The share of In replaced by Al is sought at which the volume per atom of In3AsP2 (Cm) reaches 21.91 Å³, within 0.30 Å³. This is answered by calculations with PBE in GPAW 26.7.0. The runs are limited to 0, 33.3, 66.7, 83.3 and 100 %.

At 0 %, a first value of 27.28 Å³ is obtained. Too high a value was returned by the first run. That run had been made at an extreme setting. For this reason the remaining candidates all lie on one side, and 66.7 % is taken next. The result is 23.44 Å³. A straight line through the last two runs reaches the target at about 93 %. The nearest available setting is 100 %. It gives 21.78 Å³. At 100 %, 21.78 Å³ is obtained. This meets the target of 21.91 Å³. In all, three runs were made.